Searching crystals of space group R-3c for a given density

The question now is which of 13 crystals of space group R-3c has a density of 7.2 g/cm³, to within 0.2 g/cm³. I calculate the density with r2SCAN+D3(BJ)-ATM in the unnamed plane-wave code, one candidate at a time. The following table gives the mean atomic mass of the candidates, which is known beforehand.

```
candidate  mean atomic mass (u)
TeO3                      43.90
Al2O3                     20.39
TaAgO3                    67.36
CaCO3                     20.02
LaAlO3                    42.78
LuGaO3                    58.54
YAlO3                     32.78
ZnCO3                     25.08
LaGaO3                    51.33
SeO3                      31.74
MgCO3                     16.86
Ga2O3                     37.49
Y2O3                      45.16
```

I rely on a pattern seen earlier for crystals of space group R-3c: those with a higher mean atomic mass mostly show a higher density.

1. I start with LuGaO3, whose density comes out at 9.1 g/cm³.
2. That is too high, so I turn to a crystal with a lower mean atomic mass: TeO3, at 43.90 u. It gives 6.4 g/cm³.
3. Drawing a straight line through the two latest points, I expect the target at a mean atomic mass of about 48.24 u. I take Y2O3, at 45.16 u, the nearest one left, and obtain 5.2 g/cm³.
4. The rule of thumb does not hold for Y2O3, whose result moved away from the target. Evidently the mean atomic mass is not everything. The search goes on. Since the value lies below the target, I choose a crystal with a higher mean atomic mass. This is LaGaO3 (51.33 u), which gives 7.3 g/cm³.

This is near enough to 7.2 g/cm³, and I take this crystal as the one sought.